This search looks for the pressure that brings the Fermi velocity of AlNi (CsCl type) to 7.808 ×10⁵ m/s within 0.010 ×10⁵ m/s, using VASP with SCAN. Calculations are possible at 0, 4, 8 and 12 GPa, and at no other settings.

We start at 0 GPa and get 7.728 ×10⁵ m/s. With the first run at the end of the range already too low, every remaining candidate lies on one side. The workflow picks 8 GPa and obtains 7.891 ×10⁵ m/s. The last two results, joined by a straight line, point to about 3.9 GPa. Running at the nearest available setting, 4 GPa, gives 7.813 ×10⁵ m/s. This is within the tolerance of the target, so the search stops here.

For reference, here are all of the runs from this section in the order they were made.

\begin{tabular}{lr}
\hline
pressure (GPa) & mean Fermi velocity (×10⁵ m/s) \\
\hline
0 & 7.728 \\
8 & 7.891 \\
4 & 7.813 \\
\hline
\end{tabular}